## Finding a crystal with the wanted volume per atom among crystals of four elements

Our target is a volume per atom of 13.85 Å³, within 0.50 Å³, among 11 crystals of four elements. The volume per atom is calculated one crystal at a time with SevenNet-0 in SevenNet 0.13.0.

For each candidate we already know the mean atomic mass, shown in the table below.

| candidate | mean atomic mass (u) |
|---|---|
| Sr3HfSn2O9 (Cmmm) | 54.85 |
| Sr3Sc2TiO9 (P-3m1) | 36.31 |
| Al4CoNi2Ru (R-3m) | 48.16 |
| YScAl2O6 (P-3m1) | 28.38 |
| GePbB2O6 (R-3) | 39.74 |
| Zr2VRu3Si3 (Amm2) | 68.98 |
| MnBiS2Cl (C2/m) | 72.70 |
| RbMgCuF4 (P4/mmm) | 35.62 |
| NaLaTi2O6 (I-42m) | 35.36 |
| Rb4Ni3Pd3S8 (C2) | 60.76 |
| Ni3IrSi3Ge (Pm) | 65.65 |

We can use a trend from earlier results. For crystals of four elements, the volume per atom is mostly larger where the mean atomic mass is higher.

Starting with MnBiS2Cl, we get 22.86 Å³. Too high, so we move to a lower mean atomic mass and try Sr3Sc2TiO9 (36.31 u), which gives 13.46 Å³. This is the crystal we were looking for, found after two runs.